### Tuning the minimum direct gap of W2TeSe3 (single layer) by varying the biaxial strain in its plane

For W2TeSe3 (single layer), which biaxial strain in its plane gives a minimum direct gap of 1.28 eV, to within 0.02 eV? Calculations with LDA, run in PySCF, will tell us. Structural relaxation was done beforehand, with PBE. Calculations are possible at 0, +0.8, +1.6 and +3.2 %, but not at any setting in between.

We start at 0 %, which gives 1.44 eV. At the extreme setting the value is too high. With no setting further out to try, the search has to continue on the opposite side, and +0.8 % is the next candidate. Its result is 1.35 eV. A linear estimate from the last two runs puts the target at about +1.42 %. The nearest setting we can use is +1.6 %, giving 1.27 eV. That is within the tolerance, so the search finishes after three runs.